Goal: find, among 13 crystals that contain beryllium, a crystal whose band gap is 7.108 eV give or take 0.300 eV. Method: PBE+D3(BJ), code: VASP 6.6.1, one crystal per run.

For each candidate, the mean nearest-neighbour distance is known from earlier calculations and is given in the following table.

```
candidate          mean nearest-neighbour distance (Å)
MgBe3O4 (P3m1)                                  1.6546
ZnBe5O6 (Cm)                                    1.6608
ZnBe2CdSe4 (Cm)                                 2.2968
BeO (wurtzite)                                  1.6435
BeBrCl (Pbam)                                   2.0807
Be2BiI (P3m1)                                   2.4608
BeSbSe3 (R-3)                                   2.4545
BeTe (wurtzite)                                 2.4160
BeO (zinc blende)                               1.6446
Be2I3Br (Cm)                                    2.3029
Be2Br3Cl (Cm)                                   2.1073
BeBrCl (Pccm)                                   2.1082
BeO (P4_2/mnm)                                  1.6152
```

For crystals that contain beryllium, earlier results show a band gap that is mostly smaller where the mean nearest-neighbour distance is larger. We let this guide which candidate to try. Our first calculation is for ZnBe2CdSe4: 1.891 eV. Since we fell short, we look for a smaller mean nearest-neighbour distance. BeO (P4_2/mnm), at 1.6152 Å, gives 7.266 eV. That is within the tolerance, so this is the crystal we were looking for.